Matching a target density within crystals that contain silicon

Which of 11 crystals that contain silicon has a density of 2.71 g/cm³, within 0.30 g/cm³? Runs with LDA in GPAW test one candidate at a time. The candidates, with their known mean atomic mass:

```
candidate  structure  mean atomic mass (u)
SiO2          C222_1                 20.03
FeSi       CsCl type                 41.97
MnCo2Si      Heusler                 50.22
TiMoSi2         Pmmm                 50.00
WMoSi4          C2/m                 65.36
NbSiC2        P6_3mc                 36.25
Ru2SiGe         P2_1                 75.71
TaSiGe          Fdd2                 93.89
Si14SnC        P-42m                 32.74
SiSn            Imm2                 73.40
SiGeS4           I-4                 38.16
```

Earlier results for crystals that contain silicon show a trend. Those with a higher mean atomic mass mostly have a higher density. This guides the choice of candidates. First candidate: NbSiC2. Its density comes out at 5.07 g/cm³. This is too high. The next choice is SiO2, whose mean atomic mass is lower, at 20.03 u. It gives 2.29 g/cm³. Too low. So the next candidate has a higher mean atomic mass. This is Si14SnC, at 32.74 u. Result: 2.88 g/cm³. This is the crystal we were looking for. No further candidate is needed.